This section searches 16 films with (100) faces that contain nitrogen for an ionisation energy of 4.498 eV, with a tolerance of 0.080 eV. The ionisation energy is calculated for each candidate in turn, with PBEsol in VASP 6.6.1. The table below lists the mean nearest-neighbour distance of every candidate, taken from earlier calculations.

```
candidate        crystal structure                    film  mean nearest-neighbour distance (Å)
Sc3Ga2N5(100)                 C2/m                  13.5 Å                                2.066
Sc2Al2InN5(100)               C2/m                  13.2 Å                                2.036
Au4IN(100)                   I-4m2                   7.2 Å                                2.167
ScInN2(100)                   C2/m                  20.6 Å                                2.238
RbC2N3(100)                   Pbcm                   8.6 Å                                1.488
AlGaInN3(100)                 P2_1                   4.9 Å                                1.906
NaNO2(100)                    Imm2                   5.3 Å                                1.552
Ga3AsN2(100)                  Imm2                   6.9 Å                                1.984
Ga3In3As5N(100)                  –  12 Å, N at the surface                                2.313
Hf2N2O(100)                   C2/m                  17.7 Å                                2.085
InAlN2(100)                 Pna2_1                   5.7 Å                                1.868
GaAl3N4(100)                Pmn2_1                   7.8 Å                                1.849
MgSiN2(100)                 Pna2_1                   5.3 Å                                1.745
GaNO4(100)                     I-4                   6.8 Å                                1.426
AlB2N3(100)                  I-4m2                   6.8 Å                                1.590
NaLiAsPN4(100)                 I-4                  12.4 Å                                1.794
```

Earlier results for films with (100) faces that contain nitrogen show that those with a larger mean nearest-neighbour distance mostly have a lower ionisation energy. This guides the choice of the next candidate.

1. The search starts with MgSiN2(100), whose ionisation energy comes out as 4.871 eV.
2. Since the value is too high, the search turns to a larger mean nearest-neighbour distance, choosing InAlN2(100) (1.868 Å). It gives 5.476 eV.
3. This step, to InAlN2(100), went against the rule of thumb and away from the target. The mean nearest-neighbour distance is therefore not everything, and the search continues. Since the value is too high, the search turns to a larger mean nearest-neighbour distance, choosing Au4IN(100) (2.167 Å). It gives 4.431 eV.

This crystal is the one that was looked for, so the search ends after three runs.